Among 8 crystals of space group I4mm, one with a volume per atom of 19.7 Å³ (tolerance 0.3 Å³) is sought. Each candidate is calculated separately, MACE-MPA-0 in MACE.

Each candidate's mean atomic mass is known in advance, as follows:

```
candidate   mean atomic mass (u)
ZrHfMoN3                   67.95
SnPb2TeSe2                136.44
CoNi2Mo2                   73.64
GdInCuO4                   57.09
GdAl3Au                    87.03
HfNb2CN2                   67.39
LaGa3Cu                    82.33
BaCaRuO4                   48.92
```

In earlier results for crystals of space group I4mm, mean atomic mass and volume per atom mostly rise together: a higher mean atomic mass goes with a larger volume per atom. The next candidate is chosen on that basis. The search starts at SnPb2TeSe2, which gives a volume per atom of 31.3 Å³. The result is too high. Moving to a lower mean atomic mass, GdAl3Au at 87.03 u gives 19.8 Å³. That is within the tolerance around the target of 19.7 Å³, so this crystal is the answer. The search took two runs.